Finding a wanted formation energy among crystals that contain bismuth

Which of 11 crystals that contain bismuth has a formation energy of -0.222 eV/atom, within 0.050 eV/atom? The formation energy is calculated one candidate at a time with PBE+D3(BJ) in VASP 6.6.1.

Earlier calculations give the mean nearest-neighbour distance for each candidate. These values are listed below.

```
candidate  structure  mean nearest-neighbour distance (Å)
BiSbI6          P312                               3.0426
AuBiCl4         C2/m                               2.6951
VBiAs2Cl2      P-6m2                               2.7837
Bi2BrClO2     P2_1/m                               2.5880
LiBiNF           R3m                               2.1487
NbBiSe4         P2/m                               2.6435
Mg2BiBr          R3m                               2.7818
In2AgBi2        I4mm                               3.1665
NbBiI           P3m1                               2.8639
BiSbSe2I2     Pmc2_1                               2.8686
BiClO         P4/nmm                               2.5757
```

In earlier results for crystals that contain bismuth, mean nearest-neighbour distance and formation energy mostly rise together. We pick candidates with this in mind.

1. The search begins with NbBiI. The calculated formation energy is -0.113 eV/atom.
2. This is too high. A crystal with a smaller mean nearest-neighbour distance is next: Mg2BiBr, with 2.7818 Å. It gives -0.469 eV/atom.
3. This is too low. A crystal with a larger mean nearest-neighbour distance is next: VBiAs2Cl2, with 2.7837 Å. It gives -0.164 eV/atom.

The search ends without a match. Based on the results so far and the search rule, the wanted crystal should have a mean nearest-neighbour distance between 2.7818 Å and 2.7837 Å. No untried candidate falls in that range. The closest result was for VBiAs2Cl2, at -0.164 eV/atom.